Which of 12 films that contain sulfur has an ionisation energy of 5.72 eV, within 0.07 eV? The ionisation energy is calculated for one candidate at a time with PBEsol in Quantum ESPRESSO 7.5.

The mean nearest-neighbour distance of each candidate, known from earlier calculations, is listed below.

```json
[
  {"candidate": "Ti3S2O4(001)", "crystal structure": "–", "film": "7 Å, S at the surface", "mean nearest-neighbour distance (Å)": 2.0127},
  {"candidate": "Pb4TeSe2S(100)", "crystal structure": "C2/m", "film": "7.1 Å", "mean nearest-neighbour distance (Å)": 2.8358},
  {"candidate": "Os3Se4S2(001)", "crystal structure": "–", "film": "9 Å, S at the surface", "mean nearest-neighbour distance (Å)": 2.3636},
  {"candidate": "Zr2HfS6(10-10)", "crystal structure": "P-3m1", "film": "8.1 Å", "mean nearest-neighbour distance (Å)": 2.4357},
  {"candidate": "Cd5TeSeS3(11-20)", "crystal structure": "R3m", "film": "6.4 Å", "mean nearest-neighbour distance (Å)": 2.5316},
  {"candidate": "Ag2GeS3(010)", "crystal structure": "Cmc2_1", "film": "3.5 Å", "mean nearest-neighbour distance (Å)": 2.2407},
  {"candidate": "CdHgS2(11-20)", "crystal structure": "R3m", "film": "6.2 Å", "mean nearest-neighbour distance (Å)": 2.4723},
  {"candidate": "Pb3Se2S(100)", "crystal structure": "Immm", "film": "4.3 Å", "mean nearest-neighbour distance (Å)": 2.7475},
  {"candidate": "ZnCd4Se2S3(100)", "crystal structure": "Imm2", "film": "8.2 Å", "mean nearest-neighbour distance (Å)": 2.4302},
  {"candidate": "Pb5Se4S(110)", "crystal structure": "I4/mmm", "film": "9.1 Å", "mean nearest-neighbour distance (Å)": 2.9478},
  {"candidate": "PbS(110)", "crystal structure": "rock salt", "film": "4.2 Å", "mean nearest-neighbour distance (Å)": 2.6995},
  {"candidate": "Pb5TeSe2S2(100)", "crystal structure": "I4mm", "film": "8.6 Å", "mean nearest-neighbour distance (Å)": 2.8184}
]
```

In earlier results for films that contain sulfur, those with a larger mean nearest-neighbour distance mostly showed a lower ionisation energy. Candidates are chosen with this in mind. The first candidate, Cd5TeSeS3(11-20), gives an ionisation energy of 5.63 eV. Since the value is too low, CdHgS2(11-20) follows, with its smaller mean nearest-neighbour distance of 2.4723 Å. The result is 5.69 eV. This meets the target of 5.72 eV within the tolerance, so the crystal is the one looked for.